Question: at which biaxial strain in the (001) plane does the in-plane stress of RbBr (rock salt) reach 0.277 GPa, within 0.060 GPa? Calculations with MS2 in GPAW 26.7.0 answer it. The calculations can be done at -1.6, -0.8, +0.8 and +1.6 % and at no other setting.

A first calculation at -0.8 % yields -0.312 GPa. Because more stretching needs more tensile stress and the current value is too low, the next setting to try is +1.6 %. This yields 0.512 GPa.

From the last two runs, a straight line puts the target at about +0.92 %. At +0.8 % the value is 0.272 GPa. The result is close enough to the target 0.277 GPa. No further run is needed.